A search among crystals of space group R-3 for a given mean nearest-neighbour distance

The goal was to identify which of 10 crystals of space group R-3 has a mean nearest-neighbour distance of 1.9474 Å to within 0.0090 Å. For this purpose, the mean nearest-neighbour distance was calculated with SevenNet-l3i5 in SevenNet, one candidate after another. Each candidate's mean atomic mass was known beforehand and is given in the table below.

| candidate | mean atomic mass (u) |
|---|---|
| LiTaO3 | 47.18 |
| CdSnO3 | 55.82 |
| ZnIn2SnO6 | 50.97 |
| Pr2TiAlO6 | 45.27 |
| La2MgMoO6 | 49.41 |
| La2AlGaO6 | 47.05 |
| MgTiO3 | 24.03 |
| Sr2TaBiO6 | 66.12 |
| NaBiO3 | 55.99 |
| ZnGeH6 | 18.01 |

The choice of candidates was guided by earlier results for crystals of space group R-3, in which a higher mean atomic mass mostly goes together with a larger mean nearest-neighbour distance.

1. The first candidate, ZnIn2SnO6, gives a mean nearest-neighbour distance of 2.1139 Å.
2. This is above the target, so we turned to a crystal with a lower mean atomic mass, namely MgTiO3 (24.03 u), which gives 1.9148 Å.
3. This is below the target, so we turned to a crystal with a higher mean atomic mass, namely La2AlGaO6 (47.05 u), which gives 2.0360 Å.
4. As the value lies above the target, the search continued with Pr2TiAlO6, which has a lower mean atomic mass of 45.27 u and gives 2.0228 Å.

Taken together with the rule that guided the search, the results so far place the desired crystal at a mean atomic mass between 24.03 u and 45.27 u. None of the candidates that remain untried falls within this interval, so the search ends here without a match. The closest value obtained was that of MgTiO3, at 1.9148 Å.